**Density of ZnHgSe2 (P3m1) as a function of strain along [0001] under uniaxial stress**

The aim is to find the strain along [0001] under uniaxial stress at which ZnHgSe2 (P3m1) has a density of 6.93 g/cm³, within 0.01 g/cm³. The density is calculated with PBEsol in VASP. The available settings are limited to -2, -1, 0, +1 and +2 %.

The first run, at 0 %, gives 6.88 g/cm³.

So far the value is too low. The next setting, -2 %, is chosen on the side indicated by the fact that stretching a crystal usually lowers its density, and it gives 6.93 g/cm³.

With this result inside the tolerance, the search is complete after two runs.